**Finding a crystal with a given Young's modulus among crystals of space group Pm**

This section identifies which of 11 crystals of space group Pm has a Young's modulus of 25.8 GPa, within 3.0 GPa. We calculated candidates one by one with PET-OMat-S+D3(BJ) in UPET.

The table below lists the volume per atom of each candidate from earlier calculations.

```
candidate       volume per atom (Å³)
Mg2PbIBr5                     30.340
GaIn3Se4                      28.006
W3MoTe2SeS5                   19.796
GaIn3S4                       24.900
Bi4Sb3AsTe6Se6                29.463
Al3InSbAsP2                   24.199
GaIn5P6                       24.612
CsSrI2Cl                      45.975
Sb4Te4SeS                     29.443
Be4IBr6Cl                     26.933
Zn4TeSe2S                     23.133
```

Among crystals of space group Pm, a larger volume per atom mostly goes with a lower Young's modulus, according to earlier results. This trend guided the search.

1. The first calculation, for GaIn3S4, gives 45.6 GPa.
2. To lower the result, we chose Mg2PbIBr5, whose volume per atom is larger (30.340 Å³). This gives 23.9 GPa.

The result lies within the tolerance. This crystal is the one sought for a target of 25.8 GPa, found after two runs.